## A target band gap among crystals of space group Pmn2_1 that contain nitrogen

Task: among 13 crystals of space group Pmn2_1 that contain nitrogen, find one whose band gap is 1.083 eV, within 0.100 eV. The band gap comes from PBEsol calculations in VASP, done one at a time.

Earlier calculations give the volume per atom for each candidate, as listed below.

| candidate | volume per atom (Å³) |
|---|---|
| AlBN2 | 8.00 |
| SiCN2 | 8.94 |
| VWN2 | 11.15 |
| HfAlN | 12.97 |
| HfTiN | 13.55 |
| ScBN2 | 8.65 |
| HfTaN | 13.89 |
| RuAsN | 12.30 |
| InBN2 | 9.79 |
| GaInN2 | 13.29 |
| ScGaN2 | 12.63 |
| ScAlN2 | 11.63 |
| Ga2AsN | 16.27 |

For crystals of space group Pmn2_1 that contain nitrogen, earlier results show that the band gap is mostly smaller where the volume per atom is larger. This helps in choosing which candidate to try. The search starts with HfAlN, which gives 0.000 eV. That is too low, so the next candidate has a smaller volume per atom: VWN2, with 11.15 Å³. It gives 0.000 eV. Too low. The search moves to a smaller volume per atom and takes SiCN2 (8.94 Å³). Its result is 1.363 eV. A straight line through the last two results reaches the target at a volume per atom near 9.39 Å³. Next is InBN2, closest at 9.79 Å³, which gives 1.101 eV. This is the crystal the search was aiming for.